Here the task was to find, among 12 crystals that contain potassium, a crystal with a minimum direct gap of 2.5 eV (tolerance 0.2 eV). We worked through them one by one with HSE06@PBE calculations in GPAW 26.7.0. All the crystal structures had been relaxed beforehand with PBEsol, and those were the structures the calculations used.

The mean atomic mass of every candidate was already known and was listed as follows.

```
candidate  structure  mean atomic mass (u)
K2TaNbO6         R3m                 44.80
K3IO           Pm-3m                 52.04
K2SnCl6       P4/mnc                 45.51
K2CaF4        I4/mmm                 27.75
KSbO3            R-3                 41.77
K4TeSe          R-3m                 60.49
K2ZnF4        I4/mmm                 31.37
K2ZnO2          Immm                 35.11
KLiTe         P4/nmm                 57.88
KNO3             R3m                 20.22
RbKCd2F6      P4/mmm                 46.34
KNbF6       P4_2/mcm                 30.75
```

We relied on a trend from earlier results for crystals that contain potassium: a higher mean atomic mass mostly came with a smaller minimum direct gap. The first candidate was K2TaNbO6, and its minimum direct gap came out as 3.9 eV. To bring the value down, the next pick had a higher mean atomic mass. It was K3IO, whose mean atomic mass was 52.04 u, and the result was 2.6 eV. That matched 2.5 eV, which made this the crystal we had been after.